I want to know at what strain along [1-100] under uniaxial stress the volume per atom of Cs3CuO (P6_3/mmc) comes to 36.40 Å³, within 0.02 Å³, and I determine this from PBEsol calculations run in Quantum ESPRESSO. For this check, calculations are possible at -1, -0.5, 0, +0.5 and +1 % only, and I cannot add intermediate settings.

Starting point: +1 %, with a result of 36.72 Å³.

The value so far is too high. Since stretching a crystal usually gives it more volume, I moved to 0 %, which gave 36.45 Å³.

The direction was right, but the step was too short. The next run is at -1 %, with 36.35 Å³.

From the last two runs, a linear estimate points to about -0.50 %, so I chose -0.5 % as the nearest available setting. It gives 36.43 Å³.

No setting meets the target. The target of 36.40 Å³ lies between the results for -1 % and -0.5 %, which are neighbours, but neither is within tolerance. The closest is -0.5 % with 36.43 Å³. A straight line between the two results reaches 36.40 Å³ at about -0.69 %.